The question was at which biaxial strain in the (110) plane the maximum zone-centre phonon frequency without LO shift of NiSi2 (fluorite) reaches 277.6 cm⁻¹, within 0.4 cm⁻¹. It was answered by calculations with MACE-MPA-0 in MACE. Only 0, +0.75, +1.5 and +2.25 % are available as settings for these runs.

First, a run at +1.5 % was made, giving 275.4 cm⁻¹.

Too low a value was obtained, and one run does not show which way to go. A second run at +2.25 % gave 277.4 cm⁻¹.

This agrees with the target of 277.6 cm⁻¹ within the tolerance. In total, two runs were made.